## Screening crystals of three elements for a chosen band gap

The search covers 10 crystals of three elements, looking for a band gap of 1.4 eV within 0.2 eV, and each candidate is calculated individually with HSE03 in VASP. These calculations start from structures that had already been relaxed with PBEsol.

Below are the candidates together with their mean atomic mass, which is known already.

```json
[
  {"candidate": "LaScO3 (P3m1)", "mean atomic mass (u)": 46.4},
  {"candidate": "LiInS2 (P3m1)", "mean atomic mass (u)": 46.5},
  {"candidate": "MgBi2O6 (Pmn2_1)", "mean atomic mass (u)": 59.8},
  {"candidate": "ZrSiO4 (F-43m)", "mean atomic mass (u)": 30.6},
  {"candidate": "GaInAs2 (R3m)", "mean atomic mass (u)": 83.6},
  {"candidate": "BeSnS2 (P-4m2)", "mean atomic mass (u)": 48.0},
  {"candidate": "Ca3SbN (Pm-3m)", "mean atomic mass (u)": 51.2},
  {"candidate": "SrMgF4 (P4/mmm)", "mean atomic mass (u)": 31.3},
  {"candidate": "HfTiSe4 (Pc)", "mean atomic mass (u)": 90.4},
  {"candidate": "AlGa3Sb4 (Cm)", "mean atomic mass (u)": 90.4}
]
```

The choice of candidates is guided by earlier results for crystals of three elements, in which a higher mean atomic mass has mostly gone together with a smaller band gap. Starting with LaScO3, the calculation gives 4.9 eV. Being too high, this calls for a candidate with a mean atomic mass that is higher. GaInAs2, at 83.6 u, gives 0.3 eV. Being too low, this calls for a candidate with a mean atomic mass that is lower. MgBi2O6, at 59.8 u, gives 0.9 eV. From a straight line through the last two points, the target should lie at a mean atomic mass of around 40.0 u. LiInS2, at 46.5 u, is the closest of those left and gives 1.5 eV. That matches the target of 1.4 eV, and the search ends after four runs.